For VCoSi (Pnma), we looked for the biaxial strain in the (001) plane at which the mean nearest-neighbour distance was 2.2957 Å, give or take 0.0020 Å. We ran PBEsol in the unnamed plane-wave code at one setting after another. We could only run calculations at -3, -1.5, 0, +1.5 and +3 %, so we limited the search to these settings.

Our first run was at 0 %. It gave 2.3098 Å. We were too high at this stage. Since stretching a crystal usually moves its atoms apart, we moved to -1.5 %, on the side that should correct this. That run gave 2.2951 Å. This was within the tolerance, so the search stopped here.